Finding the biaxial strain in the (001) plane that gives Al2GaInN4 (Pm) a chosen mean nearest-neighbour distance

This section determines the biaxial strain in the (001) plane that brings the mean nearest-neighbour distance of Al2GaInN4 (Pm) to 1.933 Å within 0.001 Å. The calculations use PET-OMat-S in UPET. We can run the calculation only at -1, 0, +1 and +2 %.

The first run, at 0 %, gives 1.935 Å. So far the value is too high. Given that stretching a crystal usually moves its atoms apart, the search turns to -1 %, where the calculation yields 1.928 Å. The target 1.933 Å falls between the results for -1 % and 0 %, which neighbour each other among the settings. Since neither result lies within the tolerance, the search ends with 0 % as the closest setting, at 1.935 Å. A straight line between the two results reaches the target near -0.3 %.